Share of F replaced by H needed for a target lattice parameter c of HfTeF2 (P4/mmm)

Aim: find the share of F replaced by H at which the lattice parameter c of HfTeF2 (P4/mmm) reaches 5.4287 Å, within 0.0007 Å. Calculations with PET-MAD-S 1.6 in UPET answer this. The available settings are 0, 25, 50, 75 and 100 %. No other setting can be run.

Run 1 is at 50 %. It gives 5.4319 Å. Too high. With one run, the way to go is unclear. The second run, at 100 %, gives 5.4288 Å. This is within the tolerance. The search ends.